The question is which of 11 crystals of space group R3m has a minimum direct gap of 0.474 eV, within 0.080 eV. The minimum direct gap is calculated with PBEsol in the unnamed code, one candidate after the other.

For each candidate, the mean nearest-neighbour distance is known from earlier calculations. The table shows these values.

```
candidate    mean nearest-neighbour distance (Å)
Al3GaSb4                                  2.6584
CdS                                       2.5215
CdSe                                      2.6332
GaAlSb2                                   2.6524
CdTe                                      2.8093
Zn3GaInO6                                 1.9712
HfTiPb2O6                                 2.0568
Si4GeC5                                   1.8903
ZnPb3Te2Se2                               2.9541
Mg2BeCd2Te5                               2.6815
CdPb3Te2Se2                               3.0238
```

For crystals of space group R3m, earlier results link the two properties. Those with a larger mean nearest-neighbour distance mostly have a smaller minimum direct gap. The next candidate is chosen on this basis.

The search begins with Zn3GaInO6, which gives 1.002 eV. Too high. We pick a candidate with a larger mean nearest-neighbour distance, HfTiPb2O6 (2.0568 Å). The result is 2.734 eV. The result for HfTiPb2O6 does not follow the rule of thumb. So mean nearest-neighbour distance does not explain everything. The search continues. As the result exceeds the target, the next candidate has a larger mean nearest-neighbour distance. This is CdPb3Te2Se2, at 3.0238 Å, which gives 0.547 eV. This crystal meets the target of 0.474 eV. The search ends here.